Tuning the band gap of Ba2SrTi3O9 (Cmmm) through the strain along [010] under uniaxial stress

Our aim is to find the strain along [010] under uniaxial stress at which Ba2SrTi3O9 (Cmmm) has a band gap of 1.71 eV, within 0.01 eV. To this end we carry out a series of PBE calculations in VASP. The only settings at which we can run the calculation are -3.6, -2.4, -1.2 and 0 %.

We begin at -3.6 %, where the calculation yields 1.62 eV.

A value that is too low at an end of the range tells us which way to go, since settings exist on one side only. The next step is -2.4 %, and this run gives 1.67 eV.

If we draw a straight line through the last two results, it meets the target at roughly -1.4 %. We therefore run at -1.2 %, the closest setting available, and obtain 1.71 eV.

Since this is within the tolerance of the target, the search ends at this point.